## Finding the biaxial strain in the (11-20) plane that gives ZnHgS2 (P3m1) a chosen volume per atom

This example asks at which biaxial strain in the (11-20) plane the volume per atom of ZnHgS2 (P3m1) equals 22.39 Å³, to within 0.03 Å³. We answer it by calculations in VASP with PBEsol. Calculations are available only at the following settings: -1, 0, +1 and +2 %.

At 0 %, the first calculation gives 22.20 Å³. The value so far is too low. Since stretching a crystal usually gives it more volume, the next setting should lie on the side this indicates, so we try +2 %. It gives 22.63 Å³. A linear estimate from the last two runs puts the target at about +0.9 %. The nearest setting we can use is +1 %, and it gives 22.41 Å³. That is close enough to 22.39 Å³, and the search stops after three runs.

The table below lists all of these runs in the order in which they were made.

| strain (%) | volume per atom (Å³) |
|---|---|
| 0 | 22.20 |
| 2 | 22.63 |
| 1 | 22.41 |